To find a crystal among 12 crystals of space group P2/m with a Young's modulus of 118.79 GPa (within 10.00 GPa), candidates were calculated one after another at the PET-OMat-S level using UPET. The following table collects the volumes per atom of the candidates, which are known from earlier calculations.

\begin{tabular}{lr}
\hline
candidate & volume per atom (Å³) \\
\hline
Ta3NbO8 & 12.1 \\
Y4Sc3AlN8 & 12.8 \\
Al5Ag & 16.7 \\
Ti3Al2Cu & 15.5 \\
NiCu2Ag & 13.0 \\
Mn4Fe3Pd3Pt2 & 14.1 \\
ZrTi2VN4 & 10.1 \\
Zr6HfRuN8 & 11.8 \\
FeRuSb4 & 21.1 \\
HfTi5N6 & 10.0 \\
TiTa2VSi4 & 16.3 \\
Nb3W & 17.6 \\
\hline
\end{tabular}

The choice among the candidates is guided by earlier results for crystals of space group P2/m, in which a larger volume per atom mostly came with a lower Young's modulus.

A first calculation for Mn4Fe3Pd3Pt2 gives 151.25 GPa.

The value lies above the target, and the next candidate, TiTa2VSi4, has a larger volume per atom of 16.3 Å³. It yields 123.82 GPa.

The search therefore ends with this crystal, which is the one that was sought.